Goal for GeSnO4 (Pmn2_1): find the biaxial strain in the (001) plane at which its minimum direct gap reaches 0.885 eV, within 0.020 eV. We calculate this with PBE in VASP. The available settings are limited to -2.4, -1.6, -0.8 and 0 %, and the answer must be sought among these.

The first run, at 0 %, gives 0.672 eV.

Since the first run already used an extreme setting and its value was too low, the search can only move one way. -0.8 % is next and gives 0.772 eV.

Going by a linear estimate, about -1.70 %. The nearest setting is -1.6 %, giving 0.898 eV.

That is within the tolerance, so the search stops here after three runs.